The question is which biaxial strain in the (0001) plane brings the band gap of PtSnS4 (P3m1) to 0.644 eV, within 0.009 eV. Calculations with PBE+D3(BJ) in the unnamed plane-wave code answer it. The set of possible settings is limited to -0.8, 0, +0.8 and +1.6 %.

Starting at -0.8 % yields 0.772 eV. The first setting lay at the edge of the range. The resulting value was too high. The search could only continue in one direction. It continued with 0 %. The value there is 0.704 eV.

A straight line through the last two runs reaches the target near +0.71 %. The nearest available setting is +0.8 %. It gives 0.644 eV. This matches the target within the tolerance. The search ends here.